The question for Ga2In2Te3Se (Fmm2) is at which biaxial strain in the (100) plane its strain normal to the plane reaches 0.473 %, within 0.100 %. We are answering it with r2SCAN calculations in VASP. For now, the set of settings we can run is limited to -3, -1.5, +1.5 and +3 %.

Starting from +3 %, we get −0.958 %. So far the result is too low. Since a crystal that is stretched in a plane usually gets thinner across it, we moved to −1.5 % next, and that gave 0.531 %. That result falls inside the tolerance, which completes the search. If we interpolate between the runs, a value of exactly 0.473 % corresponds to about −1.32 %.